### Search for the strain along [0001] under uniaxial stress at which Ta2Si3C5 (P3m1) reaches a set volume per atom

The question is at which strain along [0001] under uniaxial stress the volume per atom of Ta2Si3C5 (P3m1) reaches 11.920 Å³, within 0.007 Å³. I answer it with MACE-MPA-0 calculations in MACE. I can run the calculations only at the following settings: -0.75, 0, +0.75 and +1.5 %.

My first calculation is at 0 %, with a result of 11.903 Å³. The result so far is too low. Since stretching a crystal usually gives it more volume, I move to +0.75 %, which gives 11.940 Å³. Result of the search: no setting qualifies. The target of 11.920 Å³ sits between the values from 0 % and +0.75 %, two neighbouring settings, and both miss the tolerance. The best I have is 0 %, at 11.903 Å³. A straight line through both results crosses 11.920 Å³ at about +0.34 %.